The aim is the biaxial strain in the (0001) plane giving La2LuYO6 (P3m1) a density of 7.087 g/cm³, within 0.009 g/cm³, found by SevenNet-l3i5 calculations in SevenNet 0.13.0. The runs are restricted to -3, -2, -1 and 0 %.

Run one, at -1 %, gives 7.144 g/cm³. The result is too high, and because stretching a crystal usually lowers its density, the correction points toward 0 %. The run there gives 7.087 g/cm³. This meets the target within the tolerance and concludes the search.